We calculate the effective hole mass of 13 crystals of space group Amm2 that contain oxygen one after another, with r2SCAN in the unnamed code, until one lands within 0.05 mₑ of 0.28 mₑ. The minimum direct gap of each candidate is known from earlier calculations and appears below.

\begin{tabular}{lr}
\hline
candidate & minimum direct gap (eV) \\
\hline
BaSn2PbO6 & 2.497 \\
Ba2NbBiO6 & 1.056 \\
CaTi2PbSeO5 & 1.456 \\
Zr2TiPb3O9 & 3.223 \\
Ga4SiSnO10 & 3.369 \\
ScPb2SbO6 & 1.744 \\
NaLaZr2O6 & 4.216 \\
NaLuTi2O6 & 3.314 \\
NbInPb2O6 & 3.375 \\
KScHf2O6 & 4.193 \\
SrCaTi2O6 & 2.835 \\
KScTi2O6 & 3.486 \\
ZrTiPb2O6 & 2.664 \\
\hline
\end{tabular}

Among crystals of space group Amm2 that contain oxygen, earlier results show that a larger minimum direct gap mostly goes with a larger effective hole mass. This guides the choice. The first candidate is NaLuTi2O6, with an effective hole mass of 1.49 mₑ. The result exceeds the target. We move to a smaller minimum direct gap and pick CaTi2PbSeO5 (1.456 eV), which gives 0.62 mₑ. That is too high, so the next candidate has a smaller minimum direct gap: Ba2NbBiO6, at 1.056 eV. It gives 0.28 mₑ. This is the crystal sought. The search takes three runs in all.